### Which pressure gives the wanted density for Nd2TiZnO6 (P4/mmm)

Question: at which pressure does the density of Nd2TiZnO6 (P4/mmm) come to 7.10 g/cm³, within 0.03 g/cm³? I answer it with rigid-ion Morse calculations in LAMMPS. Only 0, 5, 10 and 15 GPa can be computed, so I stay with those.

Starting point 0 GPa. Result: 6.71 g/cm³.

So far the result is too low. I know that pressure raises the density. That points to 10 GPa, and there I got 7.11 g/cm³. That meets the target of 7.10 g/cm³, and I end the search.